Tuning the minimum direct gap of ZrHfO4 (Pmmn) by biaxial strain in the (001) plane

The aim is to find the biaxial strain in the (001) plane that gives ZrHfO4 (Pmmn) a minimum direct gap of 6.353 eV, to within 0.020 eV. Runs with HSE06@PBE in GPAW settle the question. Each crystal structure had first been relaxed with PBEsol, and these calculations build on that. Runs are available only at the following settings: -2, -1, 0, +1 and +2 %.

The search starts at -2 %, which gives 6.442 eV. Since the first value, taken at one end of the available settings, was too high, the remaining candidates all lie on a single side. Next comes -1 %, and it gives 6.358 eV. The result lies within the tolerance, and the search is finished.